Using SIESTA 5.4.2 with LDA, we search for the biaxial strain in the (0001) plane that gives Zr3CN (R3c) a mean nearest-neighbour distance of 2.271 Å, accepting any result within 0.002 Å of this value. The setup permits computations at 0, +1.2, +2.4 and +3.6 %, and no further settings are included in the series.

We begin at +3.6 %, where the calculation yields 2.282 Å. As the current result is too high and stretching a crystal usually moves its atoms apart, the search continues on the side this indicates, with +2.4 %. That run gives 2.271 Å. With this value inside the tolerance, the search is complete after two runs.